# Finding the thickness of a film with (11-20) faces that gives NbN (WC type) a set work function

For NbN (WC type), the thickness of a film with (11-20) faces that gives a work function of 4.069 eV, within 0.008 eV, is sought with PBE calculations in Quantum ESPRESSO. Runs can be made at 4.4, 5.9, 7.4 and 8.9 Å and at no other settings.

Starting at 7.4 Å gives 4.045 eV.

This is below the target. To find the direction, a second run follows at 4.4 Å, giving 3.804 eV.

The change moved the result away from the target. At 8.9 Å, on the opposite side, it is 4.064 eV.

The result lies within tolerance, and the search is complete after three runs.